# Matching a wanted electron affinity across films that contain zinc

This workflow searches 10 films that contain zinc for one whose electron affinity equals 4.03 eV to within 0.03 eV, calculating candidates one after another with PBE in VASP.

For each candidate, the band gap is known from previous calculations. The values are as follows.

| candidate | crystal structure | film | band gap (eV) |
|---|---|---|---|
| ZnAlInO4(11-20) | R3m | 4.9 Å | 1.229 |
| MgZnCd2S2O2(110) | Amm2 | 7.0 Å | 1.467 |
| MgZn2O3(11-20) | P3m1 | 9.8 Å | 1.579 |
| Mg2ZnCdO4(010) | Cm | 8.4 Å | 1.617 |
| Zn2As3I(001) | C2/c | 3.9 Å | 1.081 |
| ZnCdHgTe3(010) | Imm2 | 4.6 Å | 1.533 |
| Mg4ZnS5(100) | C2/m | 21.2 Å | 1.330 |
| MgZnSeS(11-20) | P3m1 | 6.1 Å | 2.664 |
| ZnAg2SiSe4(100) | I-4 | 15.0 Å | 1.062 |
| ZnSiN2(11-20) | R3m | 9.3 Å | 1.130 |

For films that contain zinc, a larger band gap has mostly been found together with a smaller electron affinity in earlier results. The search uses this to decide which candidate to calculate next.

The first calculation, for ZnAlInO4(11-20), yields 4.48 eV.

This is too high, so the next candidate should have a larger band gap. The choice is Mg2ZnCdO4(010), whose band gap is 1.617 eV, and it gives 4.03 eV.

The result matches the target of 4.03 eV within the tolerance, so the search stops with this crystal.